A crystal with a mean nearest-neighbour distance of 2.425 Å, to within 0.030 Å, is to be found among 9 crystals that contain lithium. Each candidate is calculated in turn with vdW-DF-C09 in SIESTA. The mean atomic mass of each candidate is already known and is listed below.

```
candidate             mean atomic mass (u)
LiSbSeO (R3m)                         55.9
Li2NbSbO6 (R-3)                       32.5
Li2ZnSnS4 (I-42m)                     40.8
LiMo3S6 (P-3m1)                       48.7
LiMo3Se6 (P-3m1)                      76.9
LiMo3Te6 (P-3m1)                     106.0
LiZnN (half-Heusler)                  28.8
LiLa (CsCl type)                      72.9
LiMg2Ga (Heusler)                     31.3
```

In the earlier results for crystals that contain lithium, the mean nearest-neighbour distance was mostly larger for crystals whose mean atomic mass is higher. This trend guided the order in which candidates were examined. The calculation for the first candidate, Li2NbSbO6, yields 1.966 Å. A crystal with a higher mean atomic mass is required, as the last value is too low. LiSbSeO, whose mean atomic mass is 55.9 u, yields 2.497 Å. The straight line through the two latest results indicates a mean atomic mass of about 52.7 u. Among those left, LiMo3S6, at 48.7 u, is nearest. It yields 2.437 Å. The target 2.425 Å is thereby met, so this crystal was taken as the one looked for.